Using PBEsol in VASP, I search for the biaxial strain in the (0001) plane that gives ScInN2 (R-3m) a volume per atom of 12.307 Å³, with a tolerance of 0.030 Å³. In this workflow I am limited to the settings 0, +1.2, +2.4 and +3.6 %.

At 0 %, the first calculation yields 11.881 Å³. At this point the result was too low. It is known that stretching a crystal usually gives it more volume, so the next run used +2.4 % and gave 12.289 Å³. This result is close enough to the target of 12.307 Å³, and I end the search after two runs.